At which biaxial strain in the (100) plane does the band gap of Si2GeN4 (P2_1/m) reach 3.53 eV, within 0.02 eV? PBEsol calculations in GPAW are used to find out. All structures were taken from an earlier relaxation with PBE. No settings other than -0.5, 0, +0.5 and +1 % can be run.

Starting from 0 % gives 3.42 eV. This is too low, and one run does not show which way to go. A second run at +0.5 % gives 3.31 eV. A straight line through the two latest results crosses the target at roughly -0.50 %. With -0.5 % as the nearest available setting, the run gives 3.52 eV. The tolerance is met, and the search concludes.